The question addressed here is what pressure gives TiWO5 (I4mm) a minimum direct gap of 0.68 eV, allowing a deviation of 0.02 eV. It is answered by calculations with LDA in VASP. Calculations are available only at 0, 4, 8, 12 and 16 GPa.

The first run, at 0 GPa, gives 0.62 eV.

The value from the first run, taken at an end of the range, was too low. Since the search cannot go further in that direction, it proceeds to 4 GPa, where the value is 0.68 eV.

This result is close enough to the target, within the stated tolerance, and the search ends at this point.